The question was at which biaxial strain in the (001) plane the volume per atom of ZrO2 (P2_1/c) reached 11.614 Å³, within 0.010 Å³. We answered it with LDA calculations in CP2K. The available settings were 0, +0.75, +1.5 and +2.25 %. No others could be used.

We started at 0 %. The result was 11.320 Å³.

We had a value that was too low. The physics was clear: stretching a crystal usually gives it more volume. So +1.5 % came next. Its result was 11.513 Å³.

From the last two runs, a straight line gave about +2.28 %. We took +2.25 %, the closest available. It gave 11.614 Å³.

That met the tolerance. The search was over after three runs.